**Screening crystals of the NiAs type by volume per atom**

Target: a volume per atom of 18.0 Å³, within 0.4 Å³. Candidates: 12 crystals of the NiAs type. Each is calculated in turn with LDA in Quantum ESPRESSO 7.5. Each candidate's mean atomic mass, known beforehand, is given below.

| candidate | mean atomic mass (u) |
|---|---|
| BP | 20.89 |
| CoAs | 66.93 |
| ZnAu | 131.18 |
| ZnTe | 96.49 |
| AlAg | 67.43 |
| MnBi | 131.96 |
| CdAu | 154.69 |
| MoN | 54.98 |
| IrPb | 199.71 |
| CrP | 41.48 |
| RhAs | 88.92 |
| BeSe | 43.99 |

Earlier results for crystals of the NiAs type show that those with a higher mean atomic mass mostly have a larger volume per atom. This guides the choice of candidate. For BP, the first candidate, the volume per atom comes out as 9.9 Å³. Since the value is too low, ZnAu is tried next for its higher mean atomic mass of 131.18 u. It gives 17.4 Å³. A straight line through the last two results puts the target at a mean atomic mass of about 140.00 u. MnBi comes nearest among those left, at 131.96 u, and gives 20.7 Å³. The search for 18.0 Å³ ends without a match. Results so far and the search rule point to a mean atomic mass between 131.18 u and 131.96 u. None of the remaining candidates lies there. Of all three runs, the one for ZnAu came closest, at 17.4 Å³.